### Choice of biaxial strain in the (0001) plane for a target minimum direct gap in ZnCd2Te2Se (P3m1)

The biaxial strain in the (0001) plane at which the minimum direct gap of ZnCd2Te2Se (P3m1) equals 0.335 eV, to within 0.004 eV, is found by calculations in Quantum ESPRESSO 7.5 with PBEsol. Only the following settings are available for calculation: -0.75, 0, +0.75 and +1.5 %.

A first calculation at 0 % returns 0.317 eV.

This is too low. One run does not show which way to go, so a second run is made at +0.75 %. It gives 0.337 eV.

This meets the target 0.335 eV within the tolerance. The search ends, having taken two runs.

An exact value of 0.335 eV corresponds, by interpolation, to about +0.675 %.